My aim was to find a crystal among 11 crystals with the spinel structure that contain sulfur with a band gap of 1.900 eV, allowing a deviation of 0.080 eV. Each candidate was calculated separately with r2SCAN in VASP. For each candidate, the volume per atom is known from earlier calculations, as shown in the following table.

```
candidate  volume per atom (Å³)
MnCr2S4                    18.5
CaCo2S4                    18.4
Al2CdS4                    19.5
Ti2CuS4                    17.7
CuRh2S4                    16.8
Ga2CdS4                    20.2
Co2PdS4                    15.5
ZnIn2S4                    21.5
La2CdS4                    28.9
In2CdS4                    23.3
Co2NiS4                    14.3
```

I chose the next candidate based on earlier results for crystals with the spinel structure that contain sulfur, where a larger volume per atom usually comes with a larger band gap.

My first calculation was for MnCr2S4, with a result of 1.110 eV.

Because the result was too low, I looked for a larger volume per atom and chose ZnIn2S4 at 21.5 Å³. I got 1.873 eV.

This crystal matches the target of 1.900 eV within the tolerance, which ended my search.